### Searching crystals of space group Amm2 that contain oxygen for a target mean nearest-neighbour distance

Among 16 crystals of space group Amm2 that contain oxygen, I search for a mean nearest-neighbour distance of 2.174 Å within 0.010 Å, using r2SCAN in VASP for one candidate after another. The table gives the known mean atomic mass of each candidate.

| candidate | mean atomic mass (u) |
|---|---|
| NaNbO3 | 32.8 |
| HfTiAl4O10 | 30.9 |
| LiNbO3 | 29.6 |
| KNbO3 | 36.0 |
| Ba2ScTaO6 | 59.7 |
| Zr2HfVO8 | 45.0 |
| TaNb2BiO10 | 52.6 |
| KHf2BiO6 | 70.1 |
| ZnGeO3 | 37.2 |
| KYZr2O6 | 40.6 |
| KHf2TiO6 | 54.0 |
| BaSn2PbO6 | 67.8 |
| RbNbO3 | 45.3 |
| InCuSn2O6 | 51.2 |
| PbZrO3 | 69.3 |
| KScPb2O6 | 59.4 |

I chose candidates with this in mind: among crystals of space group Amm2 that contain oxygen, earlier results show that the mean nearest-neighbour distance is mostly larger where the mean atomic mass is higher. LiNbO3 comes first, and its mean nearest-neighbour distance is 1.880 Å. The last result falls short, so I turn to BaSn2PbO6, whose mean atomic mass of 67.8 u is higher. This gives 2.169 Å. BaSn2PbO6 meets the target with 2.169 Å, after two runs.